## Which pressure gives Ga2AsP (R3m) the lattice parameter c we want

Goal: find the pressure at which the lattice parameter c of Ga2AsP (R3m) is 19.023 Å, give or take 0.007 Å. The calculations are done with LDA in CP2K. The available settings are 0, 0.5, 1, 1.5 and 2 GPa, and no others can be run.

The first run, at 2 GPa, gives 18.956 Å. Given that pressure usually shortens the lattice parameters, and with the last value too low, the search moves on to 1 GPa. That run gives 19.028 Å. This falls inside the tolerance, so the search is finished.